The 8 candidates are crystals of space group P4/mmm that contain gallium, and the aim is a shear modulus of 59 GPa within 3 GPa. Calculations use r2SCAN in VASP, one candidate per run.

Earlier calculations give the following values of volume per atom for the candidates.

```
candidate,volume per atom (Å³)
Al4GaCo5,11.3
TiGaN2,9.7
Al4GaIr5,13.5
Sc3GaN4,11.0
Ga2CoIr,13.0
MnGa2,16.3
TiGa,15.5
VGa,13.7
```

The choice was guided by earlier results for crystals of space group P4/mmm that contain gallium: where the volume per atom is larger, the shear modulus is mostly lower.

1. The search starts with Al4GaIr5, for which a shear modulus of 106 GPa is obtained.
2. The result is too high, so a crystal with a larger volume per atom is taken next: MnGa2, with 16.3 Å³. It gives 58 GPa.

This crystal matches the target, so the search is stopped. Total: two runs.